Search for the biaxial strain in the (100) plane that sets the in-plane stress of ZnWO4 (P2/c)

This section searches for the biaxial strain in the (100) plane that gives ZnWO4 (P2/c) an in-plane stress of -3.74 GPa, with a tolerance of 0.50 GPa. All runs use PBE, as implemented in CP2K. Calculations are available only at -2, -1, +1 and +2 %.

The search begins at +1 %, with a result of 2.29 GPa. It is known that more stretching needs more tensile stress. With the value so far too high, the search moves to -2 %, which yields -4.89 GPa. Since the results at -2 % and +1 % bracket the target, a run at -1 % follows. It gives -2.41 GPa. Since -3.74 GPa falls between the results for the neighbouring settings -2 % and -1 %, and neither result is within the tolerance, no setting is accepted. The closest is -2 %, with -4.89 GPa. A straight line through both results meets the target at about -1.5 %.